We search among 12 crystals that contain lutetium for one whose mean nearest-neighbour distance equals 3.036 Å to within 0.050 Å. Each candidate is calculated in turn, using PET-OMat-S in UPET.

Each candidate's mean atomic mass, known beforehand, appears in the table that follows.

| candidate | mean atomic mass (u) |
|---|---|
| LuAg2 (I4/mmm) | 130 |
| Ba2LuNbO6 (Fm-3m) | 64 |
| LuFe2B2C (I4/mmm) | 53 |
| LuNiBi (half-Heusler) | 148 |
| LuAgSe2 (P2_12_12_1) | 110 |
| La2LuAlO6 (Pm) | 58 |
| LuW6Sn6 (P6/mmm) | 153 |
| LuMgIn3Tl3 (P-4m2) | 145 |
| LuBO3 (R-3c) | 47 |
| LuPtBi (half-Heusler) | 193 |
| LuScTa2O8 (P2) | 59 |
| CsRbLu2Se4 (C2/m) | 111 |

Since earlier results for crystals that contain lutetium show that a higher mean atomic mass mostly goes with a larger mean nearest-neighbour distance, the mean atomic mass of each candidate serves as a guide in choosing which one to try.

The search begins with LuMgIn3Tl3, which yields 3.315 Å. Being above the target, the result points toward a lower mean atomic mass, so we calculate LuAg2 (130 u) and find 2.996 Å. With that, the search is over, since this crystal matches the target within the tolerance after two runs.